**Pressure needed for the target Fermi velocity of NiAu3 (Cu3Au type)**

Goal: the pressure at which the Fermi velocity of NiAu3 (Cu3Au type) reaches 5.23 ×10⁵ m/s, within 0.02 ×10⁵ m/s. Calculations with PBEsol in FLEUR answer this. The available settings are limited to 0, 2, 4, 6 and 8 GPa.

The first result, at 0 GPa, is 4.92 ×10⁵ m/s. Since the first run, at an extreme setting, came out too low, settings on only one side are left. Next: 2 GPa, giving 5.03 ×10⁵ m/s. A linear estimate from the last two runs puts the target near 5.6 GPa. We run at 6 GPa, the closest available setting, and get 5.24 ×10⁵ m/s. The target, 5.23 ×10⁵ m/s, is met within tolerance. Search complete.